Among 14 crystals of space group I-42m, we look for a maximum zone-centre phonon frequency without LO shift of 734 cm⁻¹ with a tolerance of 20 cm⁻¹. The maximum zone-centre phonon frequency without LO shift of each candidate is calculated with PBE in VASP 6.6.1, one at a time.

Each candidate's volume per atom is known from earlier calculations. The values are:

| candidate | volume per atom (Å³) |
|---|---|
| Ti2InAgO6 | 11.4 |
| TiSn3O8 | 11.5 |
| MgBe3O4 | 8.1 |
| In4As3P | 28.8 |
| K3NbO8 | 16.0 |
| MgZn3O4 | 12.3 |
| K2TiHgTe4 | 34.6 |
| KAg2SbS4 | 26.6 |
| SrTi2PbO6 | 12.4 |
| Na3NbO8 | 13.0 |
| NiSi3P4 | 17.7 |
| KAg2PS4 | 23.4 |
| KNbAg2S4 | 26.0 |
| KLi2PS4 | 21.9 |

To decide which candidate to try, we use what is known about crystals of space group I-42m. Earlier results show that those with a larger volume per atom mostly have a lower maximum zone-centre phonon frequency without LO shift.

We start with KAg2SbS4, which gives 351 cm⁻¹. To raise the result, we choose a smaller volume per atom. The candidate MgZn3O4 (12.3 Å³) gives 520 cm⁻¹. This is too low, so the next candidate should have a smaller volume per atom. We take MgBe3O4, whose volume per atom is 8.1 Å³. It gives 786 cm⁻¹. Linear estimate: a volume per atom of about 8.9 Å³. Nearest candidate left: Ti2InAgO6, with 11.4 Å³. Result: 765 cm⁻¹. To lower the result, we choose a larger volume per atom. The candidate TiSn3O8 (11.5 Å³) gives 688 cm⁻¹. The search stops after five runs without a result. According to the results so far and the guiding rule, the volume per atom of the wanted crystal should lie between 11.4 Å³ and 11.5 Å³. No candidate left untried lies within this interval. The closest value came from Ti2InAgO6: 765 cm⁻¹.